# Zr4Al2CN (P-3m1): locating a target mean nearest-neighbour distance as a function of biaxial strain in the (0001) plane

For Zr4Al2CN (P-3m1), the biaxial strain in the (0001) plane yielding a mean nearest-neighbour distance of 2.4497 Å to within 0.0010 Å is sought. PET-OMAD-S calculations with UPET 0.3.1 are used for this purpose. The search was confined to the discrete settings -1.2, 0, +1.2 and +2.4 %.

At 0 %, a value of 2.4404 Å is obtained. +1.2 % was tried next, because the value so far was too low and stretching a crystal usually moves its atoms apart. It gave 2.4499 Å.

The target of 2.4497 Å is thus met within the tolerance, and no further runs were required. The setting corresponding to exactly 2.4497 Å is estimated by interpolation at roughly +1.17 %.